## Finding the share of Zr replaced by Hf that gives ZrN (rock salt) a chosen longitudinal speed of sound

For ZrN (rock salt) we are looking for the share of Zr replaced by Hf that gives a longitudinal speed of sound of 8.0 km/s, with a tolerance of 0.1 km/s. The calculations use PBEsol in VASP. Keep in mind that runs are possible only at 0, 25, 50, 75 and 100 %, and at no other setting.

Starting at 25 %, we get 7.4 km/s.

The value is below the target, and one point doesn't show us the direction. A second run at 0 % gives 8.1 km/s. This is close enough to 8.0 km/s, and we can stop after two runs.